At which biaxial strain in the (001) plane does the mean nearest-neighbour distance of Mg3Sb2P4 (P-43m) reach 2.6588 Å, within 0.0010 Å? Calculations with r2SCAN in VASP answer this. The possible settings are 0, +1.2, +2.4 and +3.6 %. Values between them were not calculated.

The first run is made at 0 %. The result is 2.6370 Å.

So far the value was too low. The search moved to +2.4 % because stretching a crystal usually moves its atoms apart. This run gave 2.6508 Å.

A linear estimate from the last two runs puts the target near +3.8 %. The closest setting is +3.6 %, which gives 2.6594 Å.

This is within the tolerance, and the search ended.